Calculations with SevenNet-l3i5 in SevenNet 0.13.0 are used to find the biaxial strain in the (110) plane for which LaYCu2Sb4 (P4mm) attains a density of 7.19 g/cm³, to within 0.02 g/cm³. The settings considered here are restricted to -2.4, -1.2, 0, +1.2 and +2.4 %.

At 0 %, a value of 7.25 g/cm³ is obtained. It is known that stretching a crystal usually lowers its density. With the current value too high, the calculation was therefore repeated at +2.4 %, which yielded 7.07 g/cm³. From a straight line through the two most recent results, the target is expected at about +0.8 %. The run is made at +1.2 %, the nearest available setting, and gives 7.16 g/cm³. No setting was found that meets the target. The results for 0 % and +1.2 %, which are adjacent, enclose 7.19 g/cm³, yet both lie outside the tolerance. The nearest value, 7.16 g/cm³, is obtained with +1.2 %, and a straight line between the two results reaches the target at roughly +0.8 %.